**Searching crystals of four elements for a wanted volume per atom**

We search 16 crystals of four elements for one whose volume per atom equals 13.91 Å³ within 0.80 Å³. Each candidate in turn gets a calculation with MACE-MPA-0+D3(BJ) in MACE 0.3.16. The known mean atomic mass of all candidates appears in the following table.

| candidate | mean atomic mass (u) |
|---|---|
| NaLaZr2O6 (Fm-3m) | 44.03 |
| Zr3Hf3Si2O16 (F222) | 46.72 |
| Bi2Sb2Te3Se3 (C2/m) | 128.12 |
| MgAg2GeS4 (I-42m) | 55.11 |
| CdSbS2Br (C2/m) | 75.64 |
| CaSn3Se2S2 (P4/mmm) | 77.28 |
| WMoTe2S2 (P-6m2) | 99.85 |
| ZnAg2SiSe4 (I-4) | 78.14 |
| BaTaSbO6 (F-43m) | 59.56 |
| Al3In3Sb5As (Pmm2) | 92.43 |
| Zr2HfTiO8 (Amm2) | 44.73 |
| CdHg3I5Br3 (Pmm2) | 132.37 |
| Ga3InCd2O8 (R-3m) | 48.34 |
| LuScTa2O8 (P2) | 59.15 |
| LiZr2BiS6 (Pmm2) | 59.07 |
| Zr2Hf2Se5S3 (P3m1) | 85.87 |

Earlier results for crystals of four elements show that those with a higher mean atomic mass mostly have a larger volume per atom, and this guides the choice of the next candidate.

Starting with CdSbS2Br, we find a volume per atom of 24.54 Å³.

The result lies above the target. We therefore turn to NaLaZr2O6, whose mean atomic mass of 44.03 u is lower, and obtain 14.14 Å³.

This value meets the target of 13.91 Å³, so the search has found its crystal.